Finding the share of In replaced by Al that gives GaIn3Te2Se2 (C2) a wanted volume per atom

At which share of In replaced by Al does the volume per atom of GaIn3Te2Se2 (C2) reach 24.998 Å³, within 0.200 Å³? We answer this with AM05 calculations in SIESTA 5.4.2. The choice is limited to 0, 33.3, 66.7 and 100 %, the only settings at which runs can be made.

Start with 33.3 %: the result is 28.295 Å³.

The value is too high. With only one run we cannot yet tell which direction lowers it, so a second run follows at 0 %: 28.999 Å³.

The value moved the wrong way. On the other side, at 66.7 %, it is 26.845 Å³.

We need to go further in the same direction. At 100 %, the result is 24.992 Å³.

That meets the target: 100 % gives 24.992 Å³, after four runs.